The task is to identify, from 12 films with (010) faces, a crystal whose ionisation energy equals 7.065 eV within 0.100 eV. I proceed candidate by candidate, calculating the ionisation energy with r2SCAN+D3(BJ) in VASP 6.6.1. The atomic positions and cell shapes are those obtained by an earlier relaxation with r2SCAN. From earlier calculations, the band gap of each candidate is already known. I list these values in the following table.

```
candidate        crystal structure              film  band gap (eV)
AlIn2Sb2As(010)               Imm2            19.8 Å           0.68
GaIn2SbAs2(010)               Imm2            12.9 Å           0.83
KClO3(010)                  P2_1/m            11.2 Å           5.76
AlIn2P3(010)                    Cc            10.5 Å           1.87
Al5SbAs3P(010)                  Cm             4.1 Å           2.27
NaHO(010)                   P2_1/m            11.8 Å           3.20
Al3SbPN(010)                    Cm             3.6 Å           2.15
Ga3AlN4(010)                    Cm             7.9 Å           2.33
SiGe3(010)                    Imm2  13.1 Å, H-capped           0.74
CaCl2(010)                    Pnnm            13.0 Å           5.92
BiSeI(010)                    Pnma             6.3 Å           1.64
Na3BiO4(010)                  P2/c            13.4 Å           1.45
```

To choose among the candidates, I rely on a trend seen in earlier results for films with (010) faces: where the band gap is larger, the ionisation energy is mostly higher as well. A first calculation, for Al5SbAs3P(010), gives 5.889 eV. Since the value falls short of the target, the next candidate should have a larger band gap. I chose NaHO(010) (3.20 eV) and obtained 4.313 eV. The result for NaHO(010) does not follow the rule of thumb and lies further from the target. The band gap is therefore not the only factor, and I continue. As the value is too low, I went on to CaCl2(010), whose band gap of 5.92 eV is larger. The calculation gives 8.140 eV. On a linear estimate, the target corresponds to a band gap of about 5.16 eV. Among the candidates not yet tried, KClO3(010) is closest with 5.76 eV. Its result is 7.024 eV. This crystal is the one sought, and four runs were enough to find it.